The question here is which of 11 crystals of space group R3m that contain platinum has a volume per atom of 12.197 Å³, within 0.400 Å³. We calculate the volume per atom for one candidate at a time with PET-OMat-S in UPET.

Known mean atomic mass of the candidates:

```
candidate      mean atomic mass (u)
MgIn3Pt2                      126.5
ScIn3Pt2                      129.9
CoCuPt2                       128.2
MnCrCd2Pt2                    120.3
Co2Ni2Pt                       86.1
CoNiPt2                       126.9
Fe3Ni3Pt                       77.0
CoNi2Pt2                      113.3
BaSrHf2Pt4Bi4                 183.2
Pt4Si3Ge                      117.2
Hf2NiPtSn2                    141.4
```

The choice is guided by a trend seen in earlier results for crystals of space group R3m that contain platinum: the ones with a higher mean atomic mass mostly have a larger volume per atom. The first candidate is BaSrHf2Pt4Bi4, and its volume per atom comes out as 27.504 Å³. That is too high. The next candidate, CoNi2Pt2, has a lower mean atomic mass (113.3 u) and gives 13.046 Å³. The result is above the target, so we move to a lower mean atomic mass and try Co2Ni2Pt, at 86.1 u. It gives 12.085 Å³. This is close enough to the target of 12.197 Å³, so the search ends with this crystal after three runs.